We look among 10 crystals that contain tin for one with a band gap of 2.806 eV, within 0.070 eV. The candidates are calculated one after the other with optB88-vdW, using VASP.

Previous calculations provide the mean nearest-neighbour distance of each candidate, and the table below gathers them together.

\begin{tabular}{lrr}
\hline
candidate & structure & mean nearest-neighbour distance (Å) \\
\hline
Sn7C & P-43m & 2.531 \\
CuPd2Sn & P4/mmm & 2.796 \\
SiGe2SnO8 & Immm & 1.863 \\
IrSn2 & fluorite & 2.790 \\
Sr2TiSnO6 & I4/m & 2.109 \\
GeSnSe4 & P2/m & 2.661 \\
SnS2 & Ibam & 2.452 \\
AgAuPd2Sn & P3m1 & 2.715 \\
SnPbO3 & cubic perovskite & 2.222 \\
Ge5SnTeSe5 & P3m1 & 2.767 \\
\hline
\end{tabular}

Within crystals that contain tin, earlier calculations suggest that a larger mean nearest-neighbour distance usually comes with a smaller band gap. That tendency guides which candidate is tried next. We start with SnS2. Its band gap is 1.748 eV. The result is below the target. We therefore move to a smaller mean nearest-neighbour distance and take Sr2TiSnO6 (2.109 Å), which gives 2.852 eV. This crystal is therefore the one we were looking for, and no further candidates need checking.